### Selection of a crystal with a prescribed volume per atom from crystals of space group Cm that contain sulfur

Calculations with PET-OMat-S in UPET are used to find, among 11 crystals of space group Cm that contain sulfur, one whose volume per atom equals 21.3 Å³ within 0.2 Å³. One candidate is calculated at a time. The candidates and their known mean atomic mass are as follows.

```
candidate	mean atomic mass (u)
Zn3CdTe2SeS	84
Zn3CdSeS3	60
Cu2AuAsSeS3	72
Zn4Be2TeSe3S2	59
MgCd3Se2S2	73
CdPb4SeS4	115
Cu2AuAsSe3S	83
LaTa2AlS8	65
Mg3SnPb2Se3S3	78
Ge2As2Te3S2	82
Zn3Al3As2PS3	46
```

The search draws on a tendency seen in earlier results for crystals of space group Cm that contain sulfur, where those with a higher mean atomic mass mostly also have a larger volume per atom. The first candidate is Ge2As2Te3S2, with a volume per atom of 27.6 Å³. To bring the result down, a crystal with a lower mean atomic mass is chosen, namely Zn3Al3As2PS3 at 46 u, and it yields 21.5 Å³. This crystal is the one that was sought, and the search ends here.